Which of 10 crystals that contain mercury reaches a Debye temperature of 171.95 K, within 2.00 K? To answer this, the Debye temperature is computed with SevenNet-l3i5 in SevenNet 0.13.0 for one candidate at a time.

The mean atomic mass of every candidate is already known and is listed in the table below.

| candidate | structure | mean atomic mass (u) |
|---|---|---|
| MgZnHg2Se4 | I-42m | 100.84 |
| Cd3HgTe2S2 | Cm | 107.14 |
| HgS | wurtzite | 116.33 |
| MgCd2Hg3S6 | P3m1 | 86.94 |
| Zn2Hg2TeSe2S | R3m | 106.19 |
| CdHg4Te4Se | I-4 | 150.41 |
| Hg4SeS3 | C2/m | 122.19 |
| Hg2SeS | P3m1 | 128.05 |
| MgHgGeSnO6 | R3 | 51.22 |
| Zn4HgTeSe4 | Imm2 | 90.56 |

Earlier results for crystals that contain mercury indicate that a higher mean atomic mass mostly goes with a lower Debye temperature, and the workflow uses this to choose among the candidates.

Starting the search, MgHgGeSnO6 is calculated first and gives 390.79 K. Since the result lies above the target, a crystal with a higher mean atomic mass is taken next: Hg2SeS, at 128.05 u, which gives 141.50 K. Drawing a straight line through the two most recent results places the target near a mean atomic mass of 118.67 u. The nearest remaining crystal is HgS, at 116.33 u, which yields 153.13 K. Following a straight line through the previous two results, the target should lie at a mean atomic mass near 97.36 u. Of the crystals not yet calculated, MgZnHg2Se4 (100.84 u) is closest, giving 175.02 K. From the last two points, a linear estimate suggests a mean atomic mass of roughly 103.01 u. The candidate nearest to this is Zn2Hg2TeSe2S, with 106.19 u, and its result is 171.10 K. This crystal is therefore the one the search was looking for, and the search ends after five runs.